# Finding a crystal among crystals that contain zinc that has the wanted effective electron mass

Which of these 14 crystals that contain zinc has an effective electron mass of 2.11 mₑ, within 0.05 mₑ? The effective electron mass is calculated with PBEsol in VASP, one candidate at a time. The minimum direct gap of every candidate is already known from earlier calculations:

| candidate | structure | minimum direct gap (eV) |
|---|---|---|
| Zn3SeS2 | Cm | 1.658 |
| ZnAl3GaCdO8 | R3m | 2.816 |
| CaZnO2 | R3m | 1.599 |
| Zn2AlCuS4 | I-42m | 1.710 |
| ZnWO4 | P2/c | 2.843 |
| SrZnAsF | P4/nmm | 0.675 |
| Zn3HgSeS3 | Pm | 0.608 |
| Mg3ZnSi4P8 | P1 | 1.531 |
| MgZn2O3 | P6_3mc | 1.293 |
| Zn2CdSnO4 | Imm2 | 1.068 |
| Sc2ZnSiO6 | P2_1/c | 4.307 |
| ZnAlSbTe | R3m | 1.073 |
| Zn2HgS3 | R3m | 0.669 |
| Zn2GeO3 | P3m1 | 0.851 |

Earlier results for crystals that contain zinc show that those with a larger minimum direct gap mostly have a larger effective electron mass. This helps decide which candidate to try next.

1. First up is Zn2HgS3. Its effective electron mass comes out at 0.10 mₑ.
2. The result is below the target, so the next candidate should have a larger minimum direct gap. ZnWO4, with 2.843 eV, comes out at 1.37 mₑ.
3. From the last two results, a straight line suggests a minimum direct gap of roughly 4.110 eV. We try Sc2ZnSiO6 (4.307 eV), the nearest remaining, and get 2.09 mₑ.

This crystal is the one we were after, and the search ends.